Using PBE in Quantum ESPRESSO, the biaxial strain in the (001) plane was adjusted from run to run to bring the in-plane stress of Mg2SO (P4/mmm) to 1.03 GPa, within 0.20 GPa. The available settings are limited to -1, -0.5, +0.5 and +1 %.

The first run, at -0.5 %, gives -1.04 GPa. It is known that more stretching needs more tensile stress. As the value at this point was too low, +0.5 % was chosen next and returned 0.97 GPa. That lies close enough to 1.03 GPa, and the search stops after two runs.